Among 11 crystals of space group P-6m2, one is sought whose density of states near the Fermi level equals 0.611 states/eV per atom to within 0.030 states/eV per atom. Candidates are calculated in turn with revPBE, using GPAW. The crystal structures had previously been relaxed with PBE, and these calculations were made on the relaxed structures.

As a guide, the table below gives the mean atomic mass, which is known for every candidate:

| candidate | mean atomic mass (u) |
|---|---|
| LiInPCl | 47.0 |
| AlIn3 | 92.9 |
| NaInPCl | 51.1 |
| Fe6SnAs | 66.1 |
| InAgPCl | 72.3 |
| Cr2AsP | 52.5 |
| InCo2Sb | 88.6 |
| Cr2BiP | 86.0 |
| Fe2CoPd | 69.3 |
| InNi2Sb | 88.5 |
| InAu2Sb | 157.6 |

Among crystals of space group P-6m2, a higher mean atomic mass has generally gone together with a lower density of states near the Fermi level in earlier results, and the search makes use of this.

The first calculation concerns LiInPCl, and the result is 0.845 states/eV per atom. Being too high, this result points to a crystal with a higher mean atomic mass. The choice falls on InAgPCl (72.3 u), which yields 0.511 states/eV per atom. On a linear estimate from the two most recent results, the target corresponds to a mean atomic mass near 64.7 u. The closest remaining candidate is Fe6SnAs, at 66.1 u. Its result is 0.594 states/eV per atom. This crystal therefore meets the requirement, and the search ends.